At what strain along [110] under uniaxial stress does Li3PS4 (I-42m) reach a transverse strain of -0.410 %, within 0.080 %? Calculations with PBEsol in the unnamed code can answer that, as follows. Only the following settings can be run: -2, -1, +1 and +2 %.

Starting at -2 %, the calculation gives 0.764 %.

The value so far is too high. Since a crystal that is stretched in one direction usually shrinks across it, the next setting to try is +1 %, which gives -0.393 %.

This result is close enough to -0.410 %, and the search ends after two runs.